Screening crystals that contain sulfur for a target volume per atom

This section reports on a search among 10 crystals that contain sulfur for one with a volume per atom of 34.50 Å³, with a tolerance of 0.40 Å³. Each candidate is calculated in turn with PBE in VASP.

Each candidate's mean atomic mass, known beforehand, is given in the following table.

```
candidate,structure,mean atomic mass (u)
LiWS3,cubic perovskite,57.4
Tb4S,I4/mmm,133.6
SnS4,P-43m,49.4
MnSnS4,F-43m,50.3
Be2S3,I4/mmm,22.8
AsS5,P6/mmm,39.2
CaMg3S4,I4/mmm,30.2
BeS,Fd-3m,20.5
Mg3CdS4,Pm-3m,39.2
Mg2CdS3,Cc,42.9
```

The choice among the candidates draws on earlier results for crystals that contain sulfur, in which those with a higher mean atomic mass mostly also have a larger volume per atom.

1. The first candidate is AsS5, whose volume per atom comes out as 19.44 Å³.
2. The last result is too low, so a crystal with a higher mean atomic mass was taken next: Tb4S, with a mean atomic mass of 133.6 u. It gave 34.59 Å³.

This crystal meets the requirement, and the search is accordingly closed.